The task is to determine the share of S replaced by Se that brings the lattice parameter b of ZrSn2S6 (single layer) to 19.6259 Å ± 0.0400 Å, by calculations with MACE-MPA-0+D3(BJ) in MACE. Runs can be performed at 0, 16.7, 50, 83.3 and 100 % and at no other settings.

The search begins at 0 %, which gives 19.2270 Å. A value too low at the extreme setting leaves settings on one side only. Of these, 50 % comes next. Its result is 19.6262 Å. The search ends here, after two runs. The result is within the tolerance.